The aim is to find the thickness of a film with (100) faces at which HfSi2 (Cmcm) has a density of states near the Fermi level of 0.70 states/eV per atom, to within 0.01 states/eV per atom. Calculations use PBEsol in CP2K. The setting can take the values 3.7, 5.5, 7.3 and 9.1 Å, and runs at intermediate settings are not possible.

The search begins at 9.1 Å, which gives 0.50 states/eV per atom.

Run one was made at the edge of the available settings. Its value was too low, which leaves settings on one side only. Setting 5.5 Å comes next and gives 0.69 states/eV per atom. With this, the target is met and the search is complete.